### Solution: choosing the biaxial strain in the (100) plane that gives Al8Cu4AgIr3 (Cm) its wanted volume per atom

Problem: at which biaxial strain in the (100) plane does the volume per atom of Al8Cu4AgIr3 (Cm) reach 14.868 Å³, within 0.020 Å³? Calculations with PET-OMAD-S in UPET answer this. The setting must be one of -1, -0.5, 0, +0.5 and +1 %, as no other runs are possible.

At +0.5 %, the first run gives 14.777 Å³. Next step: +1 %, chosen because the value is too low and stretching a crystal usually gives it more volume. This run gives 14.872 Å³. Since this lies within the tolerance of the target value, no further runs are needed.